**Identifying crystals of space group P3m1 that contain sulfur with a target effective hole mass**

Using VASP at the PBE level, we calculate the effective hole mass of 11 crystals of space group P3m1 that contain sulfur one at a time until a value of 0.373 mₑ, within 0.010 mₑ, is found.

For each candidate, the minimum direct gap is already available from earlier calculations and is reported below.

```
candidate   minimum direct gap (eV)
Mg3TeSeS                        1.5
Mg4TeSe2S                       1.6
Mg6TeSe2S3                      1.4
Zn8Te3Se4S                      0.3
Mg3Zn3SeS5                      1.7
Zn5BeTeS5                       1.1
Zn5CdSe3S3                      1.1
BeCd3Se2S2                      1.0
MgPbS2                          1.8
ZnHgS2                          0.4
Mg2ZnCdS4                       1.9
```

Previous results for crystals of space group P3m1 that contain sulfur reveal a positive correlation: those with a larger minimum direct gap mostly exhibit a larger effective hole mass. This informs the order of evaluation.

1. The search starts with Mg3Zn3SeS5, yielding 0.447 mₑ.
2. The result is above the target, so Mg6TeSe2S3, with a smaller minimum direct gap of 1.4 eV, is calculated next and gives 0.488 mₑ.
3. The calculation for Mg6TeSe2S3 runs against the rule of thumb, moving away from the target, so the minimum direct gap cannot be the only guide. We continue with the remaining candidates. With the value too high, a smaller minimum direct gap is sought, and Zn5BeTeS5 (1.1 eV) is selected. It returns 0.378 mₑ.

This crystal therefore meets the criterion of 0.373 mₑ, and the search concludes after three runs.